This section seeks the strain along [010] under uniaxial stress that brings the density of W3Si4Ge2 (Fmm2) to 10.34 g/cm³ within 0.01 g/cm³, using a series of SevenNet-l3i5 calculations in SevenNet. The set of settings at which calculations were possible is limited to -1.2, 0, +1.2 and +2.4 %.

A first run is made at 0 %, giving 10.47 g/cm³. At this stage the result is too high. It is known that stretching a crystal usually lowers its density, and the search therefore moves to +2.4 %. This setting gives 10.34 g/cm³. This lies within the tolerance around the target of 10.34 g/cm³, and the search ends after two runs.